### Finding a crystal with a given band gap among crystals of space group Pnma

The aim of this search is to find which of 9 crystals of space group Pnma has a band gap of 1.08 eV, within 0.09 eV. The band gap is calculated with PBEsol+D3 in GPAW for one candidate at a time. The crystal structures used here had been relaxed beforehand with HSE06+D3. The mean atomic mass of every candidate is already known and is listed in the following table.

```
candidate	mean atomic mass (u)
Sb2Se3	96.1
CO2	14.7
HgS	116.3
HgO	108.3
TeH4CN2	21.5
Se2C	56.7
Te2C	89.1
HgSe	139.8
CS2	25.4
```

Among crystals of space group Pnma, earlier results show that those with a higher mean atomic mass mostly have a smaller band gap. This trend guided the choice of candidates. Starting with CS2, the calculated band gap is 3.31 eV. As this is above the target, the next candidate is Te2C, whose mean atomic mass of 89.1 u is higher. Its calculation yields 1.16 eV. The result agrees with the target of 1.08 eV within the tolerance, and the search among the crystals ends here.